Among 13 crystals of space group I4/mmm, I looked for one with an effective hole mass of 1.58 mₑ, within 0.08 mₑ, calculating one at a time with PBE in SIESTA 5.4.2. From calculations done before, the minimum direct gap of each candidate is as follows:

| candidate | minimum direct gap (eV) |
|---|---|
| Ca2ZnN2 | 0.870 |
| Ba3Zr2S7 | 0.757 |
| Li2NiH4 | 0.697 |
| Na5Br4F | 3.498 |
| Li3AsO4 | 1.589 |
| Cs3Rb2I3Br2 | 3.817 |
| Hf2Pb3O7 | 2.108 |
| Li3PO4 | 2.781 |
| Lu2InN3 | 0.571 |
| Na3AuCl4 | 2.102 |
| Na3ScBr4F2 | 3.600 |
| Pb5Te4S | 0.543 |
| Ti2Pb3O7 | 1.884 |

Earlier results for crystals of space group I4/mmm show that those with a larger minimum direct gap mostly have a larger effective hole mass as well, so I used that to guide the choice.

First up was Na3AuCl4, with a result of 0.63 mₑ.

That is too low, so the next candidate needed a larger minimum direct gap: Na3ScBr4F2, with 3.600 eV. It gave 2.67 mₑ.

Drawing a straight line through the last two points suggests a minimum direct gap of roughly 2.800 eV. The closest remaining candidate is Li3PO4, at 2.781 eV, which gave 1.62 mₑ.

That matches the target of 1.58 mₑ, so the search among the crystals ended here after three runs.